# Finding the number of layers that gives SnS2 (CdI2 type) a target band gap

Using r2SCAN+D3(BJ) in VASP, the number of layers was adjusted from run to run to bring the band gap of SnS2 (CdI2 type) to 1.90 eV, within 0.01 eV. Before these calculations, all geometries had been optimised using PBE+D3(BJ). The available settings are limited to 1, 2, 3 and 5 layers.

The first run, at 2 layers, gives 1.85 eV. The result is under the target, but one run alone gives no direction. At 1 layer, the value is 1.90 eV. That lies close enough to 1.90 eV, and the search stops after two runs.